Among 9 crystals that contain aluminium, a crystal with an elastic constant C11 of 144.7 GPa, within 10.0 GPa, was sought. Candidates were calculated one after another using PBE in Quantum ESPRESSO.

The following values of formation energy, one per candidate, came from earlier calculations.

| candidate | structure | formation energy (eV/atom) |
|---|---|---|
| ZnAl2O4 | spinel | -2.5916 |
| AlB2SbP2 | P3m1 | -0.0440 |
| Al4SbAs3 | P-43m | -0.3843 |
| Al2AsP | R3m | -0.5536 |
| Ga3AlN4 | P3m1 | -0.6851 |
| AlGaInSb3 | P3m1 | -0.1239 |
| YAlO3 | cubic perovskite | -3.1677 |
| Al2GaInSb4 | P-4m2 | -0.1467 |
| Mg4Al6SO12 | I-43m | -2.8047 |

The choice was guided by earlier results for crystals that contain aluminium: in most of them, a higher formation energy came with a lower elastic constant C11.

The first calculation, for Al4SbAs3, gave 95.5 GPa. The value was too low. The search moved to a lower formation energy with Ga3AlN4 (-0.6851 eV/atom), which gave 336.1 GPa. A straight line through the last two results put the target at a formation energy of about -0.4458 eV/atom. Of the remaining candidates, Al2AsP came nearest, with -0.5536 eV/atom, and it gave 140.2 GPa. Its result lay close enough to the target of 144.7 GPa, so this was the crystal that was looked for.